Which of 9 crystals that contain germanium has an elastic constant C13 of 101.30 GPa, within 3.00 GPa? The elastic constant C13 is calculated with PBEsol in GPAW 26.7.0, one candidate at a time.

Table of volumes per atom for the candidates, taken from earlier calculations:

| candidate | structure | volume per atom (Å³) |
|---|---|---|
| VRuGe | P-6m2 | 13.80 |
| Ge7C | P3m1 | 20.14 |
| NbWSi3Ge | P4mm | 14.27 |
| CaSiGe | R3m | 22.76 |
| NiRu2Si2Ge | P4/mmm | 12.35 |
| SiGe | R-3m | 21.45 |
| Si2Ge | P-3m1 | 21.00 |
| Ge3Pb | P-4m2 | 26.98 |
| ZnGeN2 | R-3m | 9.48 |

For crystals that contain germanium, a larger volume per atom has mostly gone with a lower elastic constant C13 in earlier results. This guides the choice here.

First candidate: Si2Ge, elastic constant C13 38.89 GPa.

Since the last result is too low, tried VRuGe (a smaller volume per atom, 13.80 Å³) and got 79.48 GPa.

The last two results, joined by a straight line, meet the target at a volume per atom of about 9.93 Å³. Of the remaining crystals, ZnGeN2 (9.48 Å³) is closest. It gives 98.93 GPa.

This is the crystal sought (target 101.30 GPa). Search stopped after three runs.